Search among crystals that contain hydrogen for a target effective hole mass

Which of 12 crystals that contain hydrogen has an effective hole mass of 0.782 mₑ, within 0.070 mₑ? The effective hole mass is calculated with PBEsol in GPAW, one candidate at a time. From earlier calculations, the candidates have the following values of band gap.

```
candidate             band gap (eV)
Rb4TiPtH12 (P-3m1)            0.832
Ca4H7F (P-43m)                0.884
Lu2H2C (I-4m2)                0.493
LaYH2O4 (Pm)                  3.878
Na3LiH4 (Pm-3m)               3.400
CsKH2F4 (I422)                6.503
K9Te3HF2 (P-3m1)              2.765
Na2InH4IO4 (P4/nmm)           3.138
Na2HCl (R-3m)                 3.897
SrReH9 (P6_3/mmc)             3.427
Rb2K2AlGa3H16 (Fmmm)          0.340
Rb4HCl3 (P4/mmm)              3.106
```

For crystals that contain hydrogen, previous results indicate that the effective hole mass is mostly larger where the band gap is larger. Candidates are chosen accordingly.

The first candidate is Rb2K2AlGa3H16, whose effective hole mass comes out as 0.376 mₑ.

Since the result is too low, Ca4H7F is chosen next for its larger band gap of 0.884 eV. The result is 0.320 mₑ.

With Ca4H7F, the value moved the wrong way, despite the guide. The band gap does not account for everything, and further candidates are calculated. Since the result is too low, Rb4HCl3 is chosen next for its larger band gap of 3.106 eV. The result is 1.838 mₑ.

Since the result is too high, K9Te3HF2 is chosen next for its smaller band gap of 2.765 eV. The result is 0.820 mₑ.

This lies within the tolerance of the target, and the crystal is the one looked for. The search ends after four runs.